**Target electron affinity among films that contain bromine**

Calculations with LDA in GPAW 26.7.0 are made one candidate at a time to find which of 9 films that contain bromine has an electron affinity of 2.32 eV, within 0.08 eV. Previously calculated values of band gap are as follows.

```
candidate          crystal structure    film  band gap (eV)
RbBr(110)                  CsCl type  22.4 Å          3.729
K2BrCl(11-20)                   R-3m   6.6 Å          3.857
TiBrCl(101)                   P4/nmm  10.8 Å          0.271
Na4Br2O(001)                  I4/mmm   7.3 Å          2.214
Y3C2Br(11-20)                  P-3m1   7.2 Å          0.424
LiBr(001)                  rock salt   8.1 Å          4.863
CsPbBr3(100)                  I4/mcm  11.9 Å          2.054
Na2BrCl(11-20)                  R-3m   4.0 Å          4.059
BaSrCuBrO2(11-20)                R3m   4.1 Å          1.556
```

In earlier results for films that contain bromine, the electron affinity is mostly smaller when the band gap is larger. This relation is used to select the next candidate.

The calculation for LiBr(001), chosen first, gives an electron affinity of 1.84 eV. Too low. Moving to a smaller band gap, the next candidate is Na2BrCl(11-20) (4.059 eV), with a result of 2.37 eV. This crystal therefore meets the criterion, and the search stops after two runs.